The question is simple: for which biaxial strain in its plane does the minimum direct gap of PbO (single layer) come to 3.355 eV, within a margin of 0.006 eV? Calculations with HSE06 in VASP supply the answer. The structures used here come from an earlier relaxation with PBE, a different method from the one used for the values. Any answer has to come from a short list, since runs are available at -0.5, 0, +0.5 and +1 % and nowhere in between.

At 0 %, the starting point, the result is 3.398 eV.

So far the value is too high, and with a single run there is no telling which direction helps. At -0.5 %, the second run gives 3.440 eV.

A straight line through the last two runs reaches the target at about +0.51 %. The nearest available setting is +0.5 %, which gives 3.359 eV.

This falls within the tolerance of the target, and the search ends after three runs.